# The elastic constant C13 of crystals that contain silver and a search for a set value

Goal: an elastic constant C13 of 102 GPa, within 3 GPa, among 13 crystals that contain silver. Candidates are calculated singly with PET-OMat-S in UPET 0.3.1. From earlier calculations, the candidates have the following volumes per atom:

| candidate | structure | volume per atom (Å³) |
|---|---|---|
| Co5Ni4Ag | P3m1 | 11.572 |
| NiAgIr2 | P4/mmm | 14.332 |
| Mn2CoAgSb2 | R3m | 19.247 |
| BeAg2SnSe4 | I-4 | 25.152 |
| Ni2Cu3Ag3 | P-6m2 | 14.707 |
| Ti2Cu2Ag | R3m | 15.229 |
| Ca2AgAuSb4 | P-4m2 | 25.456 |
| In3AgAs2Te2 | P-4m2 | 32.244 |
| In2NiAg | Heusler | 18.095 |
| InAgAu2Sn | P3m1 | 22.762 |
| Ag2AuPd | P-6m2 | 17.151 |
| CuAg2AuSn2 | P-3m1 | 19.588 |
| LiAgPbN2 | P-4m2 | 15.659 |

For crystals that contain silver, earlier results link volume per atom and elastic constant C13: where the volume per atom is larger, the elastic constant C13 is mostly lower. This trend guides the choice. The calculation for InAgAu2Sn, the first candidate, gives 55 GPa. The result is too low. With a smaller volume per atom of 15.659 Å³, LiAgPbN2 is next and gives 40 GPa. Against the rule of thumb, LiAgPbN2 moved the value away from the target. The volume per atom alone does not decide the outcome. Being too low, the value calls for a smaller volume per atom. For Co5Ni4Ag, with 11.572 Å³, the result is 100 GPa. This crystal is the one sought, and the search ends.